This search looks through 8 crystals that contain oxygen for a Debye temperature of 491.0 K, within 4.0 K. I ran PET-OMat-S calculations in UPET 0.3.1 for one candidate after another.

For every candidate, the mean atomic mass was known beforehand. It is listed below.

| candidate | mean atomic mass (u) |
|---|---|
| Ti2TaRuO8 (Pmmm) | 42.1 |
| KHf2FeO6 (Amm2) | 54.8 |
| SrCo3O4 (Pm-3m) | 41.1 |
| SmAgO3 (cubic perovskite) | 61.2 |
| ScMn2BiO6 (R3) | 46.0 |
| CsYSn2O6 (P4/mmm) | 55.5 |
| Zn2NiO3 (P-3m1) | 39.6 |
| Na2WSnO6 (R-3) | 44.5 |

Earlier results for crystals that contain oxygen show that those with a higher mean atomic mass mostly have a lower Debye temperature. I use this to guide the choice.

I began with ScMn2BiO6, whose Debye temperature I calculated as 440.6 K. Since the value falls short of the target, I took Zn2NiO3, whose mean atomic mass is lower at 39.6 u. The result was 492.0 K. This crystal is the one I was looking for.